## The minimum direct gap of Cs2Li2SiO4 (P-1) as a function of biaxial strain in the (100) plane

For Cs2Li2SiO4 (P-1) I wanted the biaxial strain in the (100) plane at which the minimum direct gap reaches 5.92 eV, within 0.02 eV. I searched for it with HSE06@PBE calculations in GPAW 26.7.0. The geometries were relaxed with PBE in a separate step before I ran these calculations. The settings are limited to -3.6, -2.4, -1.2 and 0 %, so any run has to use one of them.

My first run was at 0 %. It gave 5.54 eV. Starting from the extreme setting gave a result below the target, so there was only one direction left to go. I moved to -2.4 %, and the result was 5.79 eV.

Drawing a straight line through the last two results, I expected the target near -3.6 %. The closest setting I could use was -3.6 %, which gave 5.91 eV. Since this lies within the tolerance, no further runs were needed. The search took three runs in total.